## Search for a given formation energy in crystals that contain tungsten

One candidate at a time, optB88-vdW runs in VASP look for a crystal among 10 crystals that contain tungsten with a formation energy of −0.040 eV/atom, within 0.010 eV/atom. Earlier calculations give the mean nearest-neighbour distance of each candidate:

| candidate | structure | mean nearest-neighbour distance (Å) |
|---|---|---|
| AlWMo | I4mm | 2.699 |
| TiWC | P3m1 | 2.124 |
| TiTaW2 | Heusler | 2.779 |
| AlWSe4 | Cmmm | 2.503 |
| TaNbW2 | C2/c | 2.790 |
| Al2W5Mo | P-4m2 | 2.568 |
| WMo | CsCl type | 2.749 |
| TiAl2W5 | P-4m2 | 2.565 |
| ReW7 | C2/m | 2.737 |
| IrW | Pmma | 2.742 |

Earlier results for crystals that contain tungsten show that a larger mean nearest-neighbour distance mostly goes with a higher formation energy, which guides the choice.

First candidate: TiWC, with a formation energy of −0.512 eV/atom. Since the result falls short of the target, the next candidate is chosen with a larger mean nearest-neighbour distance. This is AlWMo, with a mean nearest-neighbour distance of 2.699 Å, and its calculation yields −0.075 eV/atom. Linear estimate: a mean nearest-neighbour distance of about 2.745 Å. Nearest remaining candidate IrW (2.742 Å), result −0.313 eV/atom. IrW breaks the rule of thumb and moves away from the target. Since mean nearest-neighbour distance is not all that counts, the search goes on. To go up, the next choice is TiTaW2, whose mean nearest-neighbour distance of 2.779 Å is larger. It gives −0.036 eV/atom. TiTaW2 gives −0.036 eV/atom and meets the target, after four runs.